### Matching a target maximum atomic spin moment in Mn2SnS4 (Cmmm) by varying the biaxial strain in the (001) plane

For Mn2SnS4 (Cmmm), a maximum atomic spin moment of 3.910 μB is wanted, within 0.007 μB. The biaxial strain in the (001) plane that gives it is found from PBEsol calculations in GPAW. The runs are limited to -2.4, -1.2, 0, +1.2 and +2.4 %.

First, -2.4 % is tried. It gives 3.889 μB. Too low a value was returned by the first run. That run had been made at an extreme setting. For this reason the remaining candidates all lie on one side, and 0 % is taken next. The result is 3.955 μB. A straight line through the last two results points to about -1.6 %. The closest available setting, -1.2 %, gives 3.923 μB. Between -2.4 % and -1.2 %, no further settings are available. The target of 3.910 μB falls between their results, but neither is within the tolerance. The closer value, 3.923 μB, is given by -1.2 %. By a straight line between the two results, the target would be reached at about -1.7 %.